Calculations with rigid-ion Morse in LAMMPS were used to find the strain along [0001] under uniaxial stress at which the minimum optical phonon frequency of MgZnO2 (P3m1) came to 148.89 cm⁻¹, to within 0.70 cm⁻¹. Runs were available for -3, -2, -1 and 0 %, and only for these.

The search began at 0 %, which gave 135.76 cm⁻¹. Next came -2 %, which gave 144.43 cm⁻¹. It was chosen because the first run, made at an extreme setting, had given a value that was too low, leaving settings on one side only. Taking a straight line through the previous two runs, the target lay at about -3.0 %. -3 % was the nearest setting available and gave 149.22 cm⁻¹. Since this met the target within the tolerance, the search was complete after three runs.